# Si4Ge11Sn (Pm): finding the biaxial strain in the (010) plane that gives a target density

The question addressed by these PBE calculations in CP2K 2026.2 is at which biaxial strain in the (010) plane the density of Si4Ge11Sn (Pm) equals 4.50 g/cm³, within a tolerance of 0.01 g/cm³. Runs can be performed at -1, 0, +1 and +2 %, and at no settings in between.

At -1 %, the first calculation gives a value of 4.57 g/cm³. At this point the result is too high. It is known that stretching a crystal usually lowers its density. This points the search toward 0 %, where the value is 4.50 g/cm³. The value is close enough to the target, and the search ends after two runs.